At which thickness of a hydrogen-capped film with (10-10) faces does the minimum direct gap of SiGe (wurtzite) come to 0.739 eV, to within 0.020 eV? Calculations with PBEsol in GPAW 26.7.0 with local orbitals are used to find out. The input structures were relaxed with r2SCAN prior to this work. Calculations are available only at the following settings: 6.8, 10.1, 13.5 and 16.9 Å.

Run 1 at 10.1 Å gives 0.859 eV. The value is too high, and the direction of change is not yet known, so a second run is made at 16.9 Å, giving 0.659 eV. Between 10.1 Å and 16.9 Å the result crosses the target, so 13.5 Å is chosen next, giving 0.735 eV. The result is within the tolerance, so no further runs are needed. Total: three runs.